For AlP (zinc blende), the share of P replaced by As is sought at which the density equals 2.34 g/cm³, with a tolerance of 0.07 g/cm³. The values are obtained from calculations with PET-MAD-S 1.6 in UPET 0.3.1. The set of permitted settings comprises 0, 25, 50, 75 and 100 % and nothing beyond these.

At 100 %, the first run produces a value of 3.69 g/cm³. The search began at the edge of the range of settings, where the computed value proved too high. All remaining candidates lie on a single side, and among them 50 % is examined next, with a result of 3.06 g/cm³.

The last run approached the target but did not reach it. Continuing in the same direction, a calculation at 0 % returns 2.34 g/cm³. This agrees with the target within the tolerance, so no further calculation is required.